Finding the share of S replaced by Se that gives Na3SbS4 (I-43m) a target lattice parameter a

Which share of S replaced by Se brings the lattice parameter a of Na3SbS4 (I-43m) to 7.29 Å, within 0.02 Å? r2SCAN calculations in the unnamed code give the answer. Calculations can be done at 0, 25, 75 and 100 % and at no other settings.

A first run at 100 % yields 7.50 Å.

Because the first run already sits at the end of the available range and its result is too high, the search continues on the one remaining side with 25 %, which yields 7.28 Å.

This is within tolerance of the target, so the search ends.